Finding the strain along [100] under uniaxial stress that gives ZnBeS2 (P-4m2) a chosen mean nearest-neighbour distance

Our question: at what strain along [100] under uniaxial stress does the mean nearest-neighbour distance of ZnBeS2 (P-4m2) reach 2.157 Å, within 0.001 Å? We answer it with PET-OMAD-S calculations in UPET 0.3.1. Keep in mind that we cannot pick any setting we like. Runs exist for -3.6, -2.4, -1.2 and 0 % and nothing else.

Our starting point is 0 %. There the value is 2.169 Å.

So far the value is too high. Since stretching a crystal usually moves its atoms apart, the search moves to -2.4 %. That run gives 2.157 Å. This is close enough to the target of 2.157 Å. We stop here.